At what pressure is the lattice parameter c of CoRuSi4 (R-3m) 20.00 Å, to within 0.03 Å? We find out with r2SCAN calculations in VASP 6.6.1. Runs are possible only at 0, 5, 10 and 20 GPa.

The first run, at 0 GPa, gives 20.56 Å.
Because pressure usually shortens the lattice parameters, a value that is too high calls for a step toward 10 GPa. That run yields 20.26 Å.
A straight line through the last two runs reaches the target near 18.7 GPa. The nearest available setting is 20 GPa, which gives 19.99 Å.
That is within the tolerance. The search ends after three runs.

The table below lists all runs in the order in which they were made.

| pressure (GPa) | c (Å) |
|---|---|
| 0 | 20.56 |
| 10 | 20.26 |
| 20 | 19.99 |